One candidate at a time, calculations with B3LYP in PySCF determine the minimum direct gap until one of 12 crystals that contain phosphorus gives 1.58 eV within 0.10 eV. Before these calculations, a relaxation with PBE fixed the crystal structures.

Each candidate comes with a known mean atomic mass, given below.

```
candidate	structure	mean atomic mass (u)
AlIn3AsP3	R3m	67.41
BaPbPI	Pmm2	125.60
Al4As3P	P-43m	45.46
In3Sb2P	I-4m2	103.16
AlB2AsP2	P3m1	30.91
GaAlP2	P-4m2	39.66
B4P3N	Pmm2	18.77
BP	zinc blende	20.89
Al2AsP	P3m1	39.96
In3AsP2	P3m1	80.22
GaP	wurtzite	50.35
AlGa2SbP2	P3m1	58.36
```

For crystals that contain phosphorus, earlier results link a higher mean atomic mass to a smaller minimum direct gap in most cases. The choice of the next candidate follows this trend.

The search starts with AlIn3AsP3, whose minimum direct gap comes out at 1.79 eV. Since the value lies above the target, the search picks In3Sb2P, whose mean atomic mass of 103.16 u is higher. It gives 0.35 eV. The last two results, joined by a straight line, point to a mean atomic mass of about 72.62 u. In3AsP2 (80.22 u) lies nearest and gives 0.93 eV. After three runs, the search stops with no crystal found. The results and the guiding rule give the wanted crystal a mean atomic mass between 67.41 u and 80.22 u, yet none of the untried candidates lies there. AlIn3AsP3 comes closest, with 1.79 eV.